**Finding a crystal with a set electron affinity among single layers**

I searched 9 single layers for one with an electron affinity of 4.9 eV, allowing 0.1 eV either way. The electron affinity of each candidate came from a separate LDA calculation in GPAW. Before these calculations, the structures were relaxed with PBEsol, which is a different method from the one used for the values here. Previous calculations provide the band gap of all candidates, as follows:

```
candidate	band gap (eV)
ZrHfSe4	0.307
Sr3SO6	2.533
PtSnSe4	0.741
SnPHS3	2.023
SrBiTe2F	0.815
GeSnSb4Se8	0.316
InS	1.906
GeSnSe2S2	0.403
WMo3Se8	1.527
```

A helpful pattern from earlier work on single layers is that those with a larger band gap mostly have a smaller electron affinity. We can use that to decide which candidate to try. I started with ZrHfSe4, which gives 5.4 eV. The value is too high. Going to a larger band gap leads to PtSnSe4 at 0.741 eV, which gives 4.9 eV. That is close enough to 4.9 eV, so the search stops with this crystal.